This section finds the biaxial strain in the (001) plane that gives HfW2GeO10 (Pmm2) a density of 7.146 g/cm³, within 0.010 g/cm³. All runs used SevenNet-l3i5 as implemented in SevenNet. Only -3, -2, -1 and 0 % are available as settings for the runs.

A first calculation at 0 % yields 7.051 g/cm³. It is known that stretching a crystal usually lowers its density. The result so far was too low, so the next setting was -1 %. This gave 7.148 g/cm³. This is within the tolerance, and the search ends. The exact value of 7.146 g/cm³ corresponds to about -0.98 %, interpolated between the runs.